At which biaxial strain in the (001) plane does TaNbO5 (Pmn2_1) attain a density of 5.73 g/cm³, within 0.02 g/cm³? PET-OMat-S calculations in UPET 0.3.1 address this. Within this study, simulations are restricted to -3, -1.5, 0, +1.5 and +3 %.

A first calculation at 0 % returns 5.83 g/cm³. The value so far is too high. Since stretching a crystal usually lowers its density, the next run uses +1.5 % and gives 5.73 g/cm³. This lies within the tolerance of the target, so the search ends after two runs.